Among 10 crystals that contain gallium, which one has a mean nearest-neighbour distance of 1.566 Å (within 0.040 Å)? We compute candidates singly with r2SCAN+rVV10 in VASP. We start from the known mean atomic mass of all candidates:

```
candidate   structure  mean atomic mass (u)
GaBP2           P-4m2                  35.6
Ga2In2AsP3         Pm                  67.1
AlGaPN          I-4m2                  35.4
GaIn3Sb4        P-43m                 112.7
Y6ScGaN8         P2/m                  47.5
GaBAsN           Amm2                  42.4
Al2GaSb3         Imm2                  81.5
Ga3SbP2         I-4m2                  65.5
ScGaS3           P3m1                  42.2
GaBN2            Amm2                  27.1
```

Earlier results for crystals that contain gallium show that those with a higher mean atomic mass mostly have a larger mean nearest-neighbour distance. We use this to guide the choice.

We start with Y6ScGaN8, which gives 2.350 Å. Since the value is too high, we choose GaBN2, with a lower mean atomic mass of 27.1 u, and obtain 1.557 Å. This meets the target 1.566 Å, so this crystal is the one we look for. The search ends after two runs.